Using PBEsol in Quantum ESPRESSO 7.5, we calculate the in-plane stress of Si7PbC8 (R3m) at several values of the biaxial strain in the (0001) plane until it reaches 2.79 GPa, within 0.50 GPa. Here the available settings are -1, -0.5, +0.5 and +1 %, and results exist for no others.

The search opens with a run at +1 %, which gives 4.92 GPa. As the value we have is too high, we use the fact that more stretching needs more tensile stress to decide where to go next. This points to -0.5 %, for which the calculation gives -2.57 GPa. The linear estimate from the last two runs is about +0.57 %, so the next run is at the nearest available setting, +0.5 %. It gives 2.52 GPa. This meets the target of 2.79 GPa within the tolerance, which ends the search.